A crystal with a chosen maximum zone-centre phonon frequency without LO shift from among crystals that contain zirconium

Among 8 crystals that contain zirconium, we look for a maximum zone-centre phonon frequency without LO shift of 291 cm⁻¹, allowing 10 cm⁻¹. Candidates are calculated one after another with rVV10 in VASP 6.6.1. Earlier calculations provide the following mean nearest-neighbour distances for the candidates.

| candidate | mean nearest-neighbour distance (Å) |
|---|---|
| ZrTiS4 (P-3m1) | 2.522 |
| ZrTe2 (CdI2 type) | 2.942 |
| ZrSeS (P3m1) | 2.635 |
| ZrPdS4 (P2/m) | 2.492 |
| ZrS3 (P2_1/m) | 2.366 |
| Zr3SeS5 (R3) | 2.603 |
| ZrSe2 (P6_3/mmc) | 2.749 |
| ZrGeN2 (R-3m) | 2.320 |

Since earlier results for crystals that contain zirconium mostly pair a larger mean nearest-neighbour distance with a lower maximum zone-centre phonon frequency without LO shift, we choose candidates accordingly. Zr3SeS5 comes first, and its maximum zone-centre phonon frequency without LO shift is 305 cm⁻¹. To bring the value down, the search moves to a larger mean nearest-neighbour distance and takes ZrSeS (2.635 Å), which gives 296 cm⁻¹. This crystal fits the search, and no further candidates need to be checked.